Let us ask at what pressure the lattice parameter b of TiCo2Mo2Si3 (Cmcm) equals 9.74 Å, allowing a tolerance of 0.01 Å. The answer comes from calculations with PBEsol, made in the unnamed plane-wave code. For this question the available settings are 0, 2, 4 and 6 GPa, and the answer must be drawn from among them.

Starting at 2 GPa, we find 9.80 Å.

The value so far is too high. Since pressure usually shortens the lattice parameters, the next setting lies on the side that corrects this, and it is 6 GPa. It gives 9.74 Å. That is within the tolerance, and the search stops here.